# Pressure required for a given density of states near the Fermi level of Hf2CoNi2Si4 (Imm2)

The target is a density of states near the Fermi level of 0.457 states/eV per atom for Hf2CoNi2Si4 (Imm2), to within 0.003 states/eV per atom. The setting varied is pressure, and each run uses PBE in CP2K 2026.2. Of all possible settings, only 0, 3, 6 and 12 GPa are covered by calculations.

A first calculation at 3 GPa returns 0.651 states/eV per atom. Since one run cannot show the direction, a second is made at 0 GPa after this high value. It returns 0.666 states/eV per atom. The last step went the wrong way, so the next run is on the other side, at 6 GPa. It gives 0.455 states/eV per atom. With that, the result lies within the tolerance, and the search stops after three runs.